For ZrGeO3 (I4/m), we search for the pressure that brings the lattice parameter c to 3.893 Å, allowing a deviation of 0.002 Å. All runs use rev-vdW-DF2 in VASP. Only the following settings are available for runs: 0, 0.5, 1 and 1.5 GPa.

The run at 0 GPa comes first and gives 3.898 Å.

At this stage the value is too high. Physics helps with the next step: pressure usually shortens the lattice parameters. We therefore choose 1 GPa, which gives 3.883 Å.

The linear estimate from the last two runs is about 0.33 GPa. The nearest setting we can use is 0.5 GPa, and it yields 3.890 Å.

Between 0 GPa and 0.5 GPa, which are adjacent settings, the result crosses the target of 3.893 Å. Neither of them is within the tolerance, however. Of the two, 0.5 GPa comes closest with 3.890 Å. Drawing a straight line between the two results, we would expect the target at about 0.31 GPa.